The maximum zone-centre phonon frequency without LO shift of GaP (zinc blende) depends on the biaxial strain in the (110) plane, and the task is to find the setting at which it equals 339 cm⁻¹ within 1 cm⁻¹. All calculations use PET-OMAD-S in UPET 0.3.1. For this question, the available settings are -2, -1, 0, +1 and +2 %. Runs at any setting in between cannot be made.

The search begins at -2 %, where the result is 364 cm⁻¹. With the first run at an extreme setting and its value too high, all remaining choices lay on one side. Of these, 0 % was taken next. Its result was 347 cm⁻¹. A linear estimate from the last two points puts the target at roughly +0.9 %. The next run is therefore made at +1 %, the nearest available setting, and gives 343 cm⁻¹. The last two runs define a straight line that crosses the target at about +2.0 %. Of the available settings, +2 % is closest, and it yields 339 cm⁻¹. With this result the target of 339 cm⁻¹ is met within the tolerance, and the search ends.

The runs discussed so far are summarised in the table below, which keeps the order in which they were performed.

| strain (%) | max. phonon at Γ, no LO shift (cm⁻¹) |
|---|---|
| -2 | 364 |
| 0 | 347 |
| 1 | 343 |
| 2 | 339 |